## On the biaxial strain in the (001) plane needed for a given Fermi velocity in ZrN (rock salt)

The question here is the biaxial strain in the (001) plane at which ZrN (rock salt) attains a Fermi velocity of 9.64 ×10⁵ m/s, within 0.03 ×10⁵ m/s, and it is answered by calculations with PBE in SIESTA 5.4.2. Runs could be performed at 0, +1, +2 and +3 % and at no other settings.

The first run, at 0 %, gives 10.20 ×10⁵ m/s. With the first run placed at the extreme end of the range and its result too high, the search could only move in one direction. +2 % was therefore tried next, giving 9.80 ×10⁵ m/s. By a linear estimate from the last two runs, the target lies at about +2.8 %. At +3 %, the nearest setting available, the value is 9.66 ×10⁵ m/s. Since this is within the tolerance of the target value, the search was complete after three runs.